The task is to find out at which strain along [010] under uniaxial stress the volume per atom of ZrHfSn2S8 (C2/m) equals 23.81 Å³, within 0.01 Å³, using calculations with r2SCAN in VASP. We can only run the calculations at the following settings: -0.5, 0, +0.5 and +1 %. Values in between are not available.

We start at 0 % and get 23.69 Å³.

The value so far is too low. Since stretching a crystal usually gives it more volume, the next run uses +1 %, and it gives 23.81 Å³.

We have hit the target of 23.81 Å³ closely enough, so no more runs are needed. In total the search took two runs.